To locate the biaxial strain in the (0001) plane that brings the volume per atom of EuGeN2 (P3m1) to 15.521 Å³ (tolerance 0.030 Å³), we carried out a series of PBEsol calculations with VASP 6.6.1. Calculations are available only at the following settings: -2, -1, 0, +1 and +2 %.

The first setting, 0 %, gives a value of 15.358 Å³. It is known that stretching a crystal usually gives it more volume. As the value so far was too low, the search moved to +2 %, where the result was 15.633 Å³.

A linear estimate from the last two results places the target near +1.2 %. At the closest available setting, +1 %, we obtain 15.503 Å³. This lies within the tolerance of the target value, and the search therefore stops here.